## Choosing the biaxial strain in its plane that gives VReS4 (single layer) a target minimum direct gap

The aim is to find the biaxial strain in its plane at which the minimum direct gap of VReS4 (single layer) reaches 1.254 eV within 0.020 eV. Each run uses r2SCAN in VASP. Only the settings -2, -1, 0, +1 and +2 % are available for calculation.

Starting at 0 %, the result is 1.413 eV. The value lies too high. To find which way to go, the next run is at -2 %, and it gives 1.597 eV. The last two runs, joined by a straight line, point to about +1.7 %. The closest available setting, +2 %, gives 1.248 eV. At +2 %, the result of 1.248 eV meets the target. This required three runs.